Which of 14 crystals of four elements has a minimum optical phonon frequency of 62 cm⁻¹, within 3 cm⁻¹? Runs with PET-OMat-S in UPET 0.3.1 test one candidate at a time. Known values of bulk modulus from earlier calculations are given in the table for each candidate.

| candidate | structure | bulk modulus (GPa) |
|---|---|---|
| Fe5Co6NiPt2 | P4mm | 182.61 |
| TiNbSiGe | Cm | 127.85 |
| ZrHfTaN3 | P-3m1 | 268.32 |
| ZrNb2CN2 | I4/mmm | 253.93 |
| Zn5Hg2Te6S | R3m | 40.01 |
| AlGaInP3 | Imm2 | 71.81 |
| KEuPt2As2 | P-3m1 | 50.47 |
| Al3CoPtIr | P4mm | 190.10 |
| Sr10As5Br4Cl | R-3m | 25.64 |
| B4SbAsP2 | R3m | 129.45 |
| Ga2SbAsP2 | Imm2 | 42.61 |
| Zn2Pb3Se2S3 | Cm | 31.21 |
| Co2NiPdGe4 | Pm | 138.72 |
| Al3Ga2SbAs4 | I-4m2 | 59.72 |

Among crystals of four elements, a higher bulk modulus mostly goes with a higher minimum optical phonon frequency, according to earlier results. We use this to choose the next candidate. First candidate: Zn5Hg2Te6S. Its minimum optical phonon frequency comes out at 16 cm⁻¹. Below the target. Next candidate: Co2NiPdGe4, with a higher bulk modulus of 138.72 GPa. Result: 93 cm⁻¹. A straight line through the last two results puts the target at a bulk modulus of about 98.98 GPa. Of the candidates left, AlGaInP3 comes nearest with 71.81 GPa, and it gives 75 cm⁻¹. The last result is too high, so the search moves to a lower bulk modulus. Ga2SbAsP2 (42.61 GPa) gives 61 cm⁻¹. It matches 62 cm⁻¹ within the tolerance. The search ends with this crystal.